Calculations with PBEsol in GPAW are used to find the pressure at which Ta2O5 (I4/mmm) has a volume per atom of 18.27 Å³, to within 0.04 Å³. At settings other than 0, 2.5, 5 and 7.5 GPa, no runs could be done.

The search begins at 0 GPa, and the result there is 18.89 Å³. Up to this point the value was too high. It is known that pressure lowers the volume per atom, so the search moved to 5 GPa and obtained 18.29 Å³. The result lies close enough to 18.27 Å³ to count as a match, and the search stopped here.